Picking a crystal by its shear modulus from crystals of space group P6_3/mmc

I look among 14 crystals of space group P6_3/mmc for one with a shear modulus of 71.63 GPa, within 3.00 GPa. Each candidate is calculated separately with PET-OMat-S in UPET 0.3.1.

Here is the mean nearest-neighbour distance of each candidate, as known from previous calculations.

| candidate | mean nearest-neighbour distance (Å) |
|---|---|
| AlInTe3 | 2.82 |
| Li3P | 2.48 |
| MgI2 | 2.87 |
| YCrGe3 | 2.60 |
| Cr4AlN3 | 2.09 |
| MgBr2 | 2.61 |
| Na2Pt | 2.93 |
| NaNbSe2 | 2.72 |
| ZrC | 2.25 |
| ZrAs | 2.71 |
| ScIn3C3 | 2.29 |
| Ti4CrN3 | 2.18 |
| NiPtSi | 2.42 |
| MgCl2 | 2.44 |

To pick candidates, I rely on what earlier results show for crystals of space group P6_3/mmc: those with a larger mean nearest-neighbour distance mostly have a lower shear modulus.

1. The first candidate is Ti4CrN3, and its shear modulus comes out as 96.29 GPa.
2. The result is above the target. I therefore choose NiPtSi, with a larger mean nearest-neighbour distance of 2.42 Å, and get 48.47 GPa.
3. From a linear estimate through the last two results, I expect the target near a mean nearest-neighbour distance of 2.30 Å. The closest remaining candidate is ScIn3C3, at 2.29 Å. It yields 62.03 GPa.
4. The last two results, joined by a straight line, point to a mean nearest-neighbour distance of about 2.20 Å. I pick ZrC, the nearest remaining candidate with 2.25 Å, which gives 72.76 GPa.

That fits 71.63 GPa within the tolerance, and the search ends after four runs.